Among 12 films with (11-20) faces that contain tellurium, we look for one with an ionisation energy of 4.7 eV ± 0.1 eV. Candidates are calculated one by one with PBE in VASP. All calculations use structures relaxed earlier with PBEsol. The band gap of each candidate is known from earlier calculations and listed below.

| candidate | crystal structure | film | band gap (eV) |
|---|---|---|---|
| MgCd4Te2Se3(11-20) | R3m | 8.8 Å | 1.57 |
| Zn2TeS(11-20) | P3m1 | 8.1 Å | 2.04 |
| Cd5TeSeS3(11-20) | R3m | 4.2 Å | 2.05 |
| ZnCdTe2(11-20) | – | 9 Å, Te at the surface | 1.64 |
| GeSnTeSe(11-20) | R3m | 6.3 Å | 0.34 |
| Pb5TeSeS3(11-20) | R3m | 8.6 Å | 1.18 |
| CdPbTe2(11-20) | R-3m | 8.8 Å | 0.54 |
| Ge2SnTe2Se(11-20) | P3m1 | 8.4 Å | 0.53 |
| ZnCdTeSe(11-20) | P3m1 | 6.4 Å | 1.90 |
| LiScTe2(11-20) | R3m | 4.6 Å | 1.71 |
| NiPtTe2(11-20) | R3m | 3.9 Å | 0.22 |
| AlInTeC(11-20) | R3m | 7.7 Å | 0.97 |

For films with (11-20) faces that contain tellurium, a larger band gap has mostly gone with a higher ionisation energy in earlier results, and the choice follows this.

1. First candidate: LiScTe2(11-20), with 5.6 eV.
2. The value exceeds the target, so the choice moves to a smaller band gap. GeSnTeSe(11-20) (0.34 eV) gives 4.5 eV.
3. Drawing a straight line through the last two results gives a band gap of about 0.59 eV. The closest remaining crystal is CdPbTe2(11-20), at 0.54 eV, with 4.7 eV.

This crystal meets the target 4.7 eV, and the search ends.